**Which crystal to pick among crystals of space group P-62m for a target density**

Among 10 crystals of space group P-62m, the task is to find one with a density of 7.12 g/cm³, within 0.40 g/cm³. Candidates were run with PBEsol in GPAW, one by one. The table below gives the mean atomic mass of each candidate, which is known beforehand.

| candidate | mean atomic mass (u) |
|---|---|
| LiY3Te2S3 | 69.4 |
| CrNiP | 47.2 |
| LuAgSi | 103.6 |
| HfRhSi | 103.2 |
| Pt6Si2Ge | 144.4 |
| TiGaNi | 58.8 |
| GaPd2 | 94.2 |
| LiS | 19.5 |
| Hf3Fe3Ge2Pb | 117.3 |
| GaHg2 | 157.0 |

For crystals of space group P-62m, previous calculations suggest a simple rule: where the mean atomic mass is higher, the density is mostly higher. The next candidate is picked accordingly.

Starting with Pt6Si2Ge, the calculated density is 16.28 g/cm³. Since the value is too high, the next candidate should have a lower mean atomic mass. That is TiGaNi, at 58.8 u, and it yields 7.23 g/cm³. That matches the target of 7.12 g/cm³, and the search ends with this crystal.